Using PBEsol in Quantum ESPRESSO 7.5, the minimum direct gap of 14 crystals that contain strontium is calculated one at a time until one comes to 0.4 eV, within 0.1 eV.

For reference, these are the formation energies of the candidates, known from earlier calculations:

```
candidate          structure  formation energy (eV/atom)
SrSiO3      cubic perovskite                      -2.910
SrZrSnPbO6            P4/mmm                      -2.398
SrGaSnH                 P3m1                      -0.515
SrWSe4                I4_1/a                      -0.687
Ba2Sr2P2O             I4/mmm                      -1.606
Sr2ZrSnO6               P4mm                      -2.826
SrMgO4                  I422                      -1.558
SrCaI2F2                R-3m                      -2.752
SrZr2SnO6               Amm2                      -2.930
BaSrTiSnO6              P4mm                      -2.765
Sr3Ti2SnO9            P4/mmm                      -2.935
SrHfN2                  R-3m                      -1.557
SrLiIn3P4              P-43m                      -0.399
Sr3HfSnO7               I4mm                      -2.881
```

The choice was guided by earlier results for crystals that contain strontium, where those with a higher formation energy mostly had a smaller minimum direct gap.

First came SrHfN2. Its minimum direct gap came out at 0.8 eV. Too high, so the search moved to a higher formation energy. The next candidate, SrWSe4 with -0.687 eV/atom, gave 0.6 eV. The value is too high, so the next choice was SrGaSnH, whose formation energy is higher at -0.515 eV/atom. It came out at 0.6 eV. That is too high, so the next candidate has a higher formation energy: SrLiIn3P4, with -0.399 eV/atom. It gave 0.4 eV. That matches the target of 0.4 eV within the tolerance, so this is the crystal I was looking for. It took four runs to find it.